Finding a crystal with a chosen maximum gap near the Fermi level among point defects in crystals that contain silicon

Using the unnamed code with r2SCANh, I determine which of 9 point defects in crystals that contain silicon has a maximum gap near the Fermi level of 0.93 eV, to within 0.08 eV, by calculating one candidate after another.

For each candidate the distance to the site's neighbours is available from earlier calculations and is listed here.

| candidate | crystal structure | defect | mean distance to neighbours (Å) |
|---|---|---|---|
| Sr3SiO | Pnma | S-doped, cell of 40 atoms | 2.7998 |
| SiO2 | I-42d | 12.5% Li | 1.8579 |
| ZnCu2SiSe4 | Pmn2_1 | 25% Cd | 2.6361 |
| WSi2 | P6_222 | Ge-doped, cell of 27 atoms | 2.6372 |
| ZnAg2SiO4 | Pc | Hg-doped, cell of 32 atoms | 2.2161 |
| Si2N2O | Cmc2_1 | Mo-doped, cell of 60 atoms | 1.9349 |
| SiC | zinc blende | O-doped, cell of 54 atoms | 2.0047 |
| Si3N4 | P6_3/m | 4.17% Nb | 1.9727 |
| BaSi2 | Pnma | Fe-doped, cell of 48 atoms | 2.4686 |

Among point defects in crystals that contain silicon, a larger distance to the site's neighbours has mostly gone with a smaller maximum gap near the Fermi level in earlier results. I let this guide my choice.

Run 1: Si3N4 with 4.17% Nb, with a maximum gap near the Fermi level of 2.06 eV. The value is above the target. I move to Hg-doped ZnAg2SiO4, whose distance to the site's neighbours is larger (2.2161 Å), and obtain 1.57 eV. Linear estimate from the last two results: the target at a distance to the site's neighbours near 2.5340 Å. The closest remaining candidate is Fe-doped BaSi2, with 2.4686 Å, and it yields 0.89 eV. With this crystal the target is met, and I end the search after three runs.